The question is simple: for which pressure does the mean nearest-neighbour distance of ZnCu2PbSe4 (I-4) come to 2.429 Å, within a margin of 0.003 Å? Calculations with r2SCAN in the unnamed code supply the answer. The calculations can only be run at a fixed set of settings, however: 0, 2, 4 and 6 GPa.

A first calculation at 0 GPa comes out at 2.452 Å.

At this point the value is too high. It is well established that pressure usually brings the atoms closer together, so 4 GPa is the sensible next step. It gives 2.405 Å.

A linear estimate from the last two runs points to roughly 2.0 GPa, so the next run is at 2 GPa, the nearest available, giving 2.427 Å.

Close enough to the target of 2.429 Å, that result ends the search.